Calculations with HSE06 in the unnamed code, made for one candidate at a time, are used to identify which of 10 films that contain zinc has a surface energy of 0.369 J/m², within 0.030 J/m². Each candidate's mean nearest-neighbour distance, from earlier calculations, appears in the table below.

\begin{tabular}{lrrr}
\hline
candidate & crystal structure & film & mean nearest-neighbour distance (Å) \\
\hline
ZnGeO3(10-11) & R-3 & 4.1 Å & 1.8764 \\
Sr2ZnCu2S2O2(100) & I4/mmm & 6.0 Å & 2.2447 \\
MgZn2Hg2Te5(100) & I-4m2 & 8.9 Å & 2.6858 \\
ZnInAsTe(11-20) & R3m & 10.7 Å & 2.5390 \\
Mg2ZnCd2S5(100) & Imm2 & 6.0 Å & 2.3983 \\
HgZnTe2(110) & I-42d & 13.4 Å & 2.6738 \\
Sr2ZnAsP(110) & Cmc2\_1 & 16.3 Å & 2.6597 \\
ZrZnN2(11-20) & P3m1 & 8.2 Å & 1.9695 \\
ZnAl4As4Se(11-20) & R3m & 6.0 Å & 2.4158 \\
MgZnTe2(110) & I-42d & 11.1 Å & 2.6593 \\
\hline
\end{tabular}

Previous results show a trend within films that contain zinc: a larger mean nearest-neighbour distance mostly goes with a lower surface energy. The search uses this to choose. First in line is Sr2ZnCu2S2O2(100). Its calculated surface energy is 0.832 J/m². Since the result exceeds the target, the next candidate is ZnInAsTe(11-20), with a larger mean nearest-neighbour distance of 2.5390 Å. Its result is 0.415 J/m². A straight line through the last two results places the target at a mean nearest-neighbour distance of about 2.5715 Å. Of the remaining candidates, MgZnTe2(110) comes closest (2.6593 Å), and it gives 0.310 J/m². The search ended without a match. Based on the results gathered and the rule that guided the search, the wanted crystal was expected to have a mean nearest-neighbour distance between 2.5390 Å and 2.6593 Å, yet none of the untried candidates fell within that range. The closest result was that of ZnInAsTe(11-20), at 0.415 J/m².